### Among crystals of four elements: a crystal with a specified volume per atom

The aim is to find, among 13 crystals of four elements, one with a volume per atom of 10.3 Å³, to within 0.2 Å³. The volume per atom is calculated with r2SCAN in VASP 6.6.1, one candidate at a time. Known values of mean atomic mass for all candidates are as follows.

```
candidate	mean atomic mass (u)
Ta3Mo3C2N (P3)	96.53
Ba3SrSn2O8 (Cm)	61.79
CsLiWO4 (I-4)	55.38
Co2NiPdSi4 (P1)	49.41
ZrTaNbN3 (Imm2)	67.85
Zr2NbCN2 (Imm2)	52.56
TiCd2SiO6 (Fm-3m)	39.68
Ti2NbSiC2 (P-6m2)	40.12
ZrCr2CN2 (I4mm)	39.21
HfVIr2O8 (C222)	61.82
CeCuGeH (P-3m1)	69.33
ZrPtRuSi2 (I-4m2)	88.71
HfCoIrSi2 (Cmme)	97.16
```

The choice is guided by earlier results for crystals of four elements: where the mean atomic mass is higher, the volume per atom is mostly larger too.

1. A first calculation, for CsLiWO4, gives 20.7 Å³.
2. Too high, so the search moves to a lower mean atomic mass and takes ZrCr2CN2, with 39.21 u. The result is 10.4 Å³.

This crystal is the one sought, and the search ends.